## Which value of the share of As replaced by P gives AlGaIn2As4 (P-42m) the required lattice parameter c

The task: find the share of As replaced by P at which AlGaIn2As4 (P-42m) has a lattice parameter c of 5.780 Å, give or take 0.010 Å. Each trial is an r2SCAN calculation run in VASP 6.6.1. The available settings are limited to 0, 25, 50, 75 and 100 %.

The first run, at 100 %, gives 5.704 Å. We began at one end of the range and got a value below the target. The search can only continue in one direction now. Trying 75 % gives 5.755 Å. Since the last change went the right way but not far enough, the next setting is 25 %. It gives 5.859 Å. With the target between the values at 25 % and 75 %, we choose 50 % next. This gives 5.808 Å. No setting meets the target. The neighbouring settings 50 % and 75 % give results on either side of 5.780 Å, yet both miss the tolerance. Of the two, 75 % comes closest with 5.755 Å. Drawing a straight line between them, we would expect the target at about 63 %.